The minimum direct gap of GaSe (single layer) is calculated at several values of biaxial strain in its plane with PBE in CP2K 2026.2, until it reaches 2.1 eV to within 0.1 eV. Results can only be obtained for -0.8, 0, +0.8 and +1.6 %.

The first run, at +1.6 %, gives 1.5 eV. A value below the target from the first run, taken at an end of the range, leaves only one direction open. Next in that direction is +0.8 %, with a result of 1.7 eV. A linear estimate from the last two runs puts the target at roughly -0.80 %. The closest setting available is -0.8 %, and it gives 2.1 eV. That is close enough to the target of 2.1 eV, and the search stops after three runs.